At which share of As replaced by Sb does the lattice parameter b of Al2GaAs2P (Cm) reach 4.08 Å, give or take 0.01 Å? Calculations with r2SCAN in the unnamed code can answer that. Only 0, 25, 50, 75 and 100 % are available as settings for the runs.

At 0 %, the first calculation comes out at 3.96 Å. The opening run sat at one end of the range of settings, and its value was too low. With only one direction left to explore, we move to 25 %, which produces 4.02 Å. A linear estimate from the last two runs points to about 50 %. The nearest setting we can use is 50 %, and it gives 4.08 Å. This is close enough to the target of 4.08 Å, and the search stops.